Here we go through 10 films with (11-20) faces, calculating the electron affinity of one at a time with PBEsol in GPAW 26.7.0, until one reaches 2.973 eV within 0.040 eV. Earlier calculations give the band gap for every candidate, as listed here.

```
candidate	crystal structure	film	band gap (eV)
AgBiS2(11-20)	R-3m	4.0 Å	1.3
MgS2(11-20)	R-3m	7.9 Å	1.1
CdHg2Se3(11-20)	P3m1	6.5 Å	0.9
CdSnPbTe3(11-20)	P3m1	4.4 Å	0.8
Si7C(11-20)	P3m1	7.3 Å	0.4
CdHgS2(11-20)	P3m1	4.1 Å	1.9
Si5Ge(11-20)	P3m1	3.9 Å, H-capped	2.0
AlCuTe2(11-20)	P3m1	6.4 Å	0.2
In2SbP(11-20)	R3m	4.4 Å	1.5
Ge2TeSe(11-20)	R3m	4.1 Å	0.5
```

Earlier work on films with (11-20) faces shows that their electron affinities mostly fall as their band gaps grow, so the band gap of a candidate is a fair guide to its electron affinity.

First we calculate AgBiS2(11-20) and obtain 3.489 eV. We need a lower value, so we choose CdHgS2(11-20) with its larger band gap of 1.9 eV. It gives 4.013 eV. The rule of thumb fails for CdHgS2(11-20), whose result lies further from the target. So the band gap is only part of the story, and we go on. We need a lower value, so we choose Si5Ge(11-20) with its larger band gap of 2.0 eV. It gives 3.000 eV. The search ends here, since this crystal is the one sought.